Task: determine the biaxial strain in the (001) plane for which the mean nearest-neighbour distance of YScAlN3 (Imm2) equals 2.1871 Å to within 0.0020 Å, using PBEsol calculations in VASP. Calculations can only be run at the following settings: 0, +1.2, +2.4 and +3.6 %.

We start at 0 % and obtain 2.1533 Å. The value so far is too low. Since stretching a crystal usually moves its atoms apart, the next setting to try is +1.2 %, which gives 2.1642 Å. Linearly, the target would lie at about +3.7 %. The closest setting available is +3.6 %. It gives 2.1881 Å. That lies within the tolerance, and the search is complete after three runs.